**Screening crystals that contain aluminium for a target minimum direct gap**

Here we search for a minimum direct gap of 3.869 eV, within 0.100 eV, among 11 crystals that contain aluminium. Candidates are calculated one at a time with LDA in CP2K. Before these calculations, all structures were relaxed with r2SCAN.

The table below lists the mean atomic mass of each candidate, which is already known.

```json
[
  {"candidate": "AlGa2Ag3O6", "structure": "C2/m", "mean atomic mass (u)": 48.84},
  {"candidate": "Al2In3As5", "structure": "Cm", "mean atomic mass (u)": 77.30},
  {"candidate": "Al5GaN6", "structure": "P31m", "mean atomic mass (u)": 24.06},
  {"candidate": "Al2GaN3", "structure": "C222", "mean atomic mass (u)": 27.62},
  {"candidate": "GaAlP2", "structure": "P3m1", "mean atomic mass (u)": 39.66},
  {"candidate": "Al5SbAs3P", "structure": "Cm", "mean atomic mass (u)": 51.24},
  {"candidate": "InAlN2", "structure": "Pna2_1", "mean atomic mass (u)": 42.45},
  {"candidate": "Al2Ga4As3P3", "structure": "P3m1", "mean atomic mass (u)": 54.21},
  {"candidate": "Al2Ga2InP5", "structure": "Imm2", "mean atomic mass (u)": 46.31},
  {"candidate": "ScAlN2", "structure": "P3m1", "mean atomic mass (u)": 24.99},
  {"candidate": "AlHO2", "structure": "Pa-3", "mean atomic mass (u)": 15.00}
]
```

We pick candidates with one trend in mind. In earlier results for crystals that contain aluminium, a higher mean atomic mass mostly came with a smaller minimum direct gap.

We start with ScAlN2. Its minimum direct gap is 3.092 eV.

The value is too low, so we choose AlHO2, which has a lower mean atomic mass of 15.00 u. The calculation gives 5.464 eV.

A linear estimate gives a mean atomic mass of about 21.72 u for the target. The nearest remaining candidate is Al5GaN6 (24.06 u), which gives 3.877 eV.

This is within the tolerance, so this crystal is the one we were looking for.